Problem: at which biaxial strain in the (001) plane does the density of CuO (P4_2/mmc) reach 5.72 g/cm³, within 0.01 g/cm³? We answer this with calculations using PBE in VASP. Runs are possible only at the settings 0, +1, +2 and +3 %.

We begin at +3 %. The result is 5.65 g/cm³.

The value so far is too low. We know that stretching a crystal usually lowers its density. This tells us which side to search. The next setting is +1 %, and it gives 5.80 g/cm³.

A straight line through the last two runs reaches the target at about +2.1 %. The nearest available setting is +2 %. It gives 5.72 g/cm³.

The tolerance is met. The search took three runs.